Problem: find the strain along [100] under uniaxial stress at which the volume per atom of Sc2AlGaB2N6 (Cm) reaches 10.573 Å³ within 0.010 Å³. The volume per atom is calculated with PBE in VASP. Only the settings -2, -1, 0, +1 and +2 % can be computed.

The search begins at 0 %, where the value obtained is 10.517 Å³.

The setting +1 % is chosen next, since the value so far is too low and stretching a crystal usually gives it more volume. The calculation at +1 % gives 10.571 Å³.

The result lies within the tolerance, so the search ends here.